The question here is at which strain along [11-20] under uniaxial stress the density of Ge3Sn (R3m) comes within 0.006 g/cm³ of 5.369 g/cm³. I answered it with GFN1-xTB calculations in tblite. The answer has to come from runs at -3, -1.5, 0, +1.5 and +3 %, as I cannot run at any other setting.

My first run was at +1.5 %, and the result is 5.309 g/cm³. The current value is too low. From physics, stretching a crystal usually lowers its density. The next setting is therefore −1.5 %, and there the value is 5.367 g/cm³. I accepted this value, since it lies within the tolerance, and made no further runs.